The aim was to find the pressure at which the density of Zn3P2 (Pn-3m) came to 4.906 g/cm³, within 0.040 g/cm³. The runs used PET-OMAD-S in UPET. Only a fixed set of settings was available for the simulations: 0, 4, 8 and 12 GPa.

Starting at 0 GPa, the calculation returned 4.832 g/cm³. The value so far was too low. Since pressure raises the density, the next run used 4 GPa, which gave 5.042 g/cm³. Although 4.906 g/cm³ fell between the values for 0 GPa and 4 GPa, neither was within the tolerance, and no setting lay between them. 0 GPa was the closer, giving 4.832 g/cm³. A straight-line estimate between the pair placed the target at about 1.4 GPa.